This page records a search among 13 films that contain bismuth for a band gap of 1.136 eV (tolerance 0.080 eV). Each candidate was calculated individually with r2SCAN as implemented in the unnamed plane-wave code. Earlier calculations provide the mean nearest-neighbour distance for every candidate, as given in the following table.

| candidate | crystal structure | film | mean nearest-neighbour distance (Å) |
|---|---|---|---|
| NaBiS2(11-20) | R-3m | 6.1 Å | 2.7723 |
| InBiS2(010) | P2_1/m | 11.1 Å | 2.5736 |
| GaIn4Bi3As2(100) | I-4m2 | 4.6 Å | 2.6986 |
| GaBiO3(001) | Pcca | 5.0 Å | 2.0292 |
| ZrCoBi(110) | half-Heusler | 11.0 Å | 2.5726 |
| Cd2Ag3BiO6(010) | C2/m | 5.1 Å | 2.0923 |
| Bi2TeO2(101) | I4/mmm | 3.8 Å | 2.3033 |
| YBi(110) | rock salt | 6.6 Å | 3.1083 |
| AlInBi2(010) | Amm2 | 12.1 Å | 2.9262 |
| Li2NbBiO6(11-20) | R-3 | 5.3 Å | 1.9377 |
| In2Bi2S3O(100) | – | 12 Å, O at the surface | 2.4354 |
| SrBiIO2(100) | Cmcm | 11.7 Å | 2.4489 |
| TlBi(110) | zinc blende | 4.8 Å | 2.9578 |

The selection is guided by earlier results for films that contain bismuth: in these, a larger mean nearest-neighbour distance mostly goes with a smaller band gap.

1. Starting with YBi(110), the result is 0.000 eV.
2. To raise the result, a candidate with a smaller mean nearest-neighbour distance is needed. InBiS2(010), at 2.5736 Å, gives 0.675 eV.
3. The last two results define a straight line. It reaches the target at a mean nearest-neighbour distance of about 2.2084 Å. Among those left, Bi2TeO2(101) is closest, at 2.3033 Å, and gives 1.088 eV.

Since the value is within the tolerance, this crystal is identified as the one sought, and no further candidates need to be examined.